# A hunt through crystals that contain zinc for a given maximum atomic spin moment

We look among 11 crystals that contain zinc for a maximum atomic spin moment of 3.08 μB, within 0.20 μB. The maximum atomic spin moment is computed for a single candidate at a time, using PBE+U in VASP.

Earlier calculations give the volume per atom of each candidate. The table lists them.

```
candidate           volume per atom (Å³)
CaZn3Cr4O12 (Im-3)                 10.17
Gd5Zn3Au9Si4 (P-6)                 19.61
Mn3ZnO7 (R-3)                      11.29
ZnNi2P2O8 (Fddd)                   11.43
Mn2ZnCu3F12 (Cmmm)                 12.64
Ca3MnZnO6 (R-3c)                   11.95
Gd5Zn2Sn (I4/mcm)                  27.48
HfZnCoO4 (P4_322)                  11.96
BaMn4Zn3O12 (Im-3)                 10.57
Eu2MnZn4 (P4/nmm)                  21.91
GdY2Zn4Sn4 (Immm)                  23.00
```

Earlier results for crystals that contain zinc show a pattern. Those with a larger volume per atom mostly have a larger maximum atomic spin moment. This guides the choice of the next candidate.

First up is Mn2ZnCu3F12, with a maximum atomic spin moment of 4.68 μB. The result is above the target. We turn to a crystal with a smaller volume per atom: CaZn3Cr4O12, at 10.17 Å³. Its result is 2.27 μB. Fitting a straight line to the last two results gives a volume per atom of about 11.00 Å³. So Mn3ZnO7 is next, at 11.29 Å³. Its result is 3.18 μB. This crystal is the one that was sought, and the search stops.